Using PBE in GPAW, we calculate the minimum direct gap of 14 crystals of space group P-3m1 that contain oxygen, one at a time, until we find one at 1.46 eV within 0.10 eV. From earlier calculations, we already know the formation energy of each candidate. The table below lists these values.

| candidate | formation energy (eV/atom) |
|---|---|
| SrZrAl2O6 | -2.890 |
| Ce2ZrO6 | -3.381 |
| SrTiAl2O6 | -2.707 |
| SrAl2SnO6 | -2.304 |
| Ba3Ta2CdO9 | -2.738 |
| Ba3Nb2CdO9 | -2.678 |
| SiCO4 | -1.310 |
| KAg3O2 | -0.364 |
| SrHfAl2O6 | -2.892 |
| W2MoO9 | -2.027 |
| ScAl3O6 | -3.022 |
| Ba3CdSb2O9 | -2.001 |
| K3Cr2AgO8 | -1.778 |
| LuYAl2O6 | -3.203 |

For crystals of space group P-3m1 that contain oxygen, earlier results point to an opposite trend: a higher formation energy mostly means a smaller minimum direct gap. That trend guides our choice.

First up is Ba3Ta2CdO9. Its minimum direct gap is 3.64 eV.

We are too high, which points to a crystal with a higher formation energy. With -1.310 eV/atom, SiCO4 fits, and it gives 1.62 eV.

Too high. The next candidate should have a higher formation energy, so we pick KAg3O2, with -0.364 eV/atom, and get 1.40 eV.

This is the crystal that meets the target, found after three runs.